Here 16 crystals of space group Imm2 are screened for a minimum direct gap of 4.76 eV, with a tolerance of 0.20 eV, by calculating one candidate after the other with HSE06 in the unnamed plane-wave code. The geometries used here come from an earlier relaxation with PBE. For all candidates the mean atomic mass is known in advance, as shown in the following table.

\begin{tabular}{lr}
\hline
candidate & mean atomic mass (u) \\
\hline
ZrHfTiO6 & 45.95 \\
Sc3AlGaN5 & 30.16 \\
LuGaO3 & 58.54 \\
LaYAl2O6 & 37.78 \\
Sc2GeTe3Se & 89.19 \\
Hf3Pb3N8 & 90.65 \\
Zr3Si3N8 & 33.57 \\
Zr3Hf3N8 & 65.80 \\
ZnCd4Te5 & 115.30 \\
AlIn2As2P & 72.91 \\
Si3Ge2 & 45.90 \\
YScAl2O6 & 28.38 \\
HfPtSe2S2 & 99.27 \\
Hf3Si3N8 & 52.27 \\
Sc2GeTe2S2 & 68.84 \\
YScInN3 & 48.45 \\
\hline
\end{tabular}

The choice of candidates is guided by earlier results for crystals of space group Imm2, in which a higher mean atomic mass has mostly gone together with a smaller minimum direct gap. The first candidate is Sc2GeTe3Se, and its minimum direct gap comes out at 1.02 eV. The value falls short, so the next choice is YScAl2O6, whose mean atomic mass of 28.38 u is lower. Its result is 5.57 eV. A straight line through the last two results puts the target at a mean atomic mass of about 39.21 u. Of the remaining candidates, LaYAl2O6 comes closest at 37.78 u, and it gives 5.75 eV. The result for LaYAl2O6 moved away from the target, against the rule of thumb, so the mean atomic mass is evidently not all that matters. The search continues regardless. Being too high, this calls for a candidate with a mean atomic mass that is higher. LuGaO3, at 58.54 u, gives 4.63 eV. This crystal fits the requirement, so no further candidates need to be checked.